To find which of 9 crystals with the rock-salt structure that contain carbon has a mean nearest-neighbour distance of 2.254 Å within 0.010 Å, I calculated the mean nearest-neighbour distance for one candidate at a time with r2SCAN+rVV10 in VASP.

The table below gives the known mean atomic mass of each candidate.

```json
[
  {"candidate": "NbC", "mean atomic mass (u)": 52.46},
  {"candidate": "GeC", "mean atomic mass (u)": 42.32},
  {"candidate": "CO", "mean atomic mass (u)": 14.00},
  {"candidate": "TaC", "mean atomic mass (u)": 96.48},
  {"candidate": "ZrC", "mean atomic mass (u)": 51.62},
  {"candidate": "TiC", "mean atomic mass (u)": 29.94},
  {"candidate": "SiC", "mean atomic mass (u)": 20.05},
  {"candidate": "VC", "mean atomic mass (u)": 31.48},
  {"candidate": "HfC", "mean atomic mass (u)": 95.25}
]
```

What helps in picking candidates is that, for crystals with the rock-salt structure that contain carbon, earlier results mostly pair a higher mean atomic mass with a larger mean nearest-neighbour distance.

1. The first candidate is HfC, and its mean nearest-neighbour distance comes out at 2.314 Å.
2. We are above the target, so I chose NbC, which has a lower mean atomic mass (52.46 u). The calculation gives 2.251 Å.

So this crystal is the one, found after two runs.